Calculations with HSE06@PBE in GPAW determine at which biaxial strain in the (100) plane the band gap of Na2Zn2O3 (P2_1/c) comes to 2.802 eV within 0.006 eV. We relax all crystal structures with r2SCAN before these calculations. The available settings are limited to -3.6, -2.4, -1.2 and 0 %.

At -2.4 %, the first calculation yields 2.874 eV. Since one run alone does not reveal the direction and the value is too high, we try 0 % next and obtain 2.799 eV. This lies within the tolerance of the target, and the search ends here.